The target is an effective hole mass of 1.74 mₑ, with a tolerance of 0.02 mₑ. We compute candidates from 9 crystals that contain germanium one after the other, using PBE in SIESTA. We take the crystal structures as relaxed with PBEsol and do not relax them again.

The following table gives the band gap of the candidates, as obtained in earlier calculations.

| candidate | band gap (eV) |
|---|---|
| HfSi2GeO8 (P3m1) | 4.11 |
| MgZnGe2O4 (P3m1) | 0.76 |
| SiGe3O8 (C2/m) | 1.95 |
| LaTaSiGeO8 (I-4m2) | 3.08 |
| SiGe2SnO8 (Pm) | 1.55 |
| HfSi2GeO8 (Pmm2) | 2.67 |
| ZrPtGe (half-Heusler) | 1.25 |
| ZrGe2SnO6 (Amm2) | 1.53 |
| Hf4Si2GeSnO16 (P-4m2) | 3.73 |

Among crystals that contain germanium, a larger band gap mostly goes with a larger effective hole mass, according to earlier results. We use this to pick the next candidate. Candidate one is MgZnGe2O4, which yields 1.25 mₑ. Since the result is too low, we go to a larger band gap: SiGe2SnO8, at 1.55 eV, gives 1.40 mₑ. The last two results define a line that meets the target at a band gap of roughly 3.34 eV. We choose LaTaSiGeO8, with 3.08 eV, and get 1.24 mₑ. With LaTaSiGeO8 we move away from the target despite its band gap. We keep searching. To raise the result, we pick HfSi2GeO8 (P3m1), whose band gap is larger at 4.11 eV. The calculation gives 1.74 mₑ. This crystal matches the target of 1.74 mₑ, and the search stops after four runs.